The aim is to find, among 10 crystals that contain gallium, a crystal whose effective electron mass is 0.559 mₑ within 0.020 mₑ. We use revPBE in GPAW and calculate one candidate at a time. Structure relaxation had been done separately, with PBEsol.

Here are the band gaps of the candidates, from calculations done before.

```
candidate           band gap (eV)
AlGa4InN6 (P3m1)             1.11
ScAlGaInS6 (Cm)              1.51
AlGaCu2O4 (P312)             1.49
ScAl2GaN4 (Pm)               3.31
Al4GaIn7N12 (P3m1)           0.53
Ga5As3P2 (Cm)                1.13
Al2GaIn3N6 (Cm)              0.83
AlGa2As3 (Imm2)              1.07
YAlGaN3 (P1)                 2.46
Ga5InAs3P3 (Cm)              0.83
```

For crystals that contain gallium, earlier results suggest that the band gap and the effective electron mass tend to rise together. That helps in choosing which candidate to try.

1. We start with Ga5As3P2, which gives 0.070 mₑ.
2. Since the value is too low, we move to YAlGaN3, which has a larger band gap (2.46 eV). The result is 0.648 mₑ.
3. Since the value is too high, we move to ScAlGaInS6, which has a smaller band gap (1.51 eV). The result is 0.635 mₑ.
4. This is too high, so we go to a crystal with a smaller band gap: AlGaCu2O4, whose band gap is 1.49 eV. It gives 0.558 mₑ.

This crystal is the one we were looking for.